Using BLYP+D3(BJ) in VASP, candidates from 10 crystals that contain oxygen are calculated one after another to find a density of 3.182 g/cm³, within 0.100 g/cm³.

Known in advance, the mean atomic mass of the candidates is shown below.

| candidate | mean atomic mass (u) |
|---|---|
| SrO (P6_3/mmc) | 51.81 |
| CuO (Cccm) | 39.77 |
| LiNO3 (R-3c) | 13.79 |
| BaZrO3 (cubic perovskite) | 55.31 |
| BaO2 (I4/mmm) | 56.44 |
| BaTiO3 (R3m) | 46.64 |
| ClO (CsCl type) | 25.72 |
| HfO2 (P2_12_12) | 70.16 |
| SnO2 (Pnnm) | 50.24 |
| MgZn2O3 (P-3m1) | 33.84 |

Guiding the choice is a trend seen in earlier results for crystals that contain oxygen, where a higher mean atomic mass mostly goes with a higher density.

A first calculation, for CuO, yields a density of 5.988 g/cm³.

Too high. Next comes ClO, whose mean atomic mass is lower, at 25.72 u, and its result is 3.209 g/cm³.

This crystal is the one the search was looking for, found after two runs.